### Picking out a crystal of wanted maximum zone-centre phonon frequency without LO shift from crystals of space group I4/mmm

Which of 14 crystals of space group I4/mmm has a maximum zone-centre phonon frequency without LO shift of 213 cm⁻¹, within 20 cm⁻¹? We calculate the maximum zone-centre phonon frequency without LO shift one candidate at a time with PBE in CP2K 2026.2. The table below lists the volume per atom for each candidate, as known from earlier calculations.

| candidate | volume per atom (Å³) |
|---|---|
| Sc3In2N5 | 12.2 |
| HfPd2 | 17.1 |
| Sr4Sb2O | 31.5 |
| YCu2PS2 | 20.9 |
| Y2CuS4 | 20.3 |
| TaAl3 | 15.9 |
| Ba4Sb2O | 37.9 |
| TiAl3 | 15.9 |
| AlRe2 | 14.4 |
| Ge | 25.6 |
| YC2 | 14.0 |
| Nb2Se5 | 40.4 |
| Ca4Sb2O | 26.2 |
| LaPd2Ge2 | 20.1 |

Among crystals of space group I4/mmm, a larger volume per atom has mostly gone with a lower maximum zone-centre phonon frequency without LO shift in earlier results, and the search uses this as a guide.

For Sc3In2N5, the first candidate, the result is 611 cm⁻¹. With the result too high, we turn to YCu2PS2, which has a larger volume per atom (20.9 Å³). Result: 312 cm⁻¹. The linear estimate from the last two results is a volume per atom of about 23.8 Å³. Ge, with 25.6 Å³, is nearest among those left and gives 280 cm⁻¹. A linear estimate based on the last two results gives a volume per atom of about 35.4 Å³. Of the remaining crystals, Ba4Sb2O is closest at 37.9 Å³, and its result is 220 cm⁻¹. The search is therefore over: this crystal meets 213 cm⁻¹.